How we picked a crystal by its formation energy from crystals that contain gallium

The search ran over 11 crystals that contain gallium, looking for a formation energy of -0.23 eV/atom within 0.01 eV/atom. Candidates were calculated one after another with LDA in CP2K.

Earlier calculations had already given us the mean nearest-neighbour distance of all the candidates. They are listed here.

| candidate | mean nearest-neighbour distance (Å) |
|---|---|
| Ga4TeSe2S (P3m1) | 2.44 |
| GaInSe2 (P4/mmm) | 2.80 |
| Al2GaAs2N5 (R3m) | 1.92 |
| Ga4InP5 (Imm2) | 2.35 |
| GaGeTe (R-3m) | 2.48 |
| Ga3In2P5 (R3m) | 2.38 |
| GaHgSeS (R3m) | 2.47 |
| Al2Ga3P2N3 (R3m) | 1.99 |
| AlGa2InSb3As (Cm) | 2.56 |
| Ga3InSb3As (P3m1) | 2.59 |
| Ga7As2P3N2 (Cm) | 2.18 |

Earlier work on crystals that contain gallium had shown that a larger mean nearest-neighbour distance mostly meant a higher formation energy, so we chose accordingly.

1. We picked Ga3InSb3As to start with, and it came out at -0.12 eV/atom.
2. That was too high, so the next crystal had a smaller mean nearest-neighbour distance. It was Ga3In2P5, with 2.38 Å, and it gave -0.31 eV/atom.
3. We drew a straight line through the last two points, which hit the target at a mean nearest-neighbour distance of about 2.47 Å. The closest remaining candidate was GaHgSeS (2.47 Å), and it came out at -0.22 eV/atom.

That matched the target of -0.23 eV/atom, and the search ended after three runs.